The task is to find the pressure at which Si2GeSn3N8 (Pm) has a band gap of 1.996 eV, to within 0.008 eV. The calculations use LDA in CP2K. Only the following settings are available for runs: 0, 2, 4 and 6 GPa.

The run at 0 GPa comes first and gives 1.826 eV. An initial calculation at the limit of the range gave a value below the target. Only settings in one direction are therefore left, and 4 GPa follows with 1.946 eV.

If the value changes linearly, the target lies at about 5.7 GPa. So we take 6 GPa, the nearest setting, and find 1.996 eV. Since this is within the tolerance, the search is finished after three runs.